A bulk modulus of 213 GPa, within 8 GPa, is the target for a search among 12 crystals of four elements. The calculations use PET-OMat-S in UPET 0.3.1, one candidate after another. Each candidate's mean nearest-neighbour distance, as found in earlier calculations, appears in the table below.

```
candidate    structure  mean nearest-neighbour distance (Å)
Cs3KAg2As2          Pm                               3.1273
Ca2Hf2SnCl5       Immm                               2.7218
Li2CdGeTe4       I-42m                               2.6925
MgZnCd2Te4        Ama2                               2.7633
Ba2TiSnO6         P4mm                               2.1591
Mn2Fe2Ni3Pt       Amm2                               2.5316
MnFeCo3Ni3       P-4m2                               2.4760
CaV4CuO12          P-1                               1.7789
HfSiGe2O8         Cmm2                               1.8690
Ba2Sr2TeSe3       P4mm                               3.2274
DyCo2GeSn         I4mm                               2.5167
TiCrMoN3          P3m1                               2.0934
```

The search is guided by a trend seen in earlier results for crystals of four elements: where the mean nearest-neighbour distance is larger, the bulk modulus is mostly lower.

The first candidate is Ba2TiSnO6, with a bulk modulus of 125 GPa.

Since the value lies below the target, HfSiGe2O8 is chosen next for its smaller mean nearest-neighbour distance of 1.8690 Å. It yields 216 GPa.

Its result meets the target of 213 GPa within the tolerance, and the search among the crystals ends.